Finding the pressure that gives In2BiSb (P4mm) its desired lattice parameter c

The aim here is to find the pressure at which In2BiSb (P4mm) attains a lattice parameter c of 4.467 Å, to within 0.030 Å. The answer comes from calculations with PBE+D3(BJ), run in the unnamed code. Calculations are available only at the following settings: 0, 1.5, 3 and 6 GPa.

The first run, at 0 GPa, gives 4.783 Å.
It is well established that pressure usually shortens the lattice parameters. As the current result was too high, the setting 3 GPa was the sensible next choice, and it returned 4.567 Å.
Direction correct, distance too short: the next run goes on to 6 GPa and gives 4.404 Å.
The target of 4.467 Å lies between the results for 3 GPa and 6 GPa, two settings that sit next to each other, and both fall outside the tolerance. The better of them is 6 GPa, with 4.404 Å. Were a setting between them available, linear interpolation indicates it would lie near 4.8 GPa.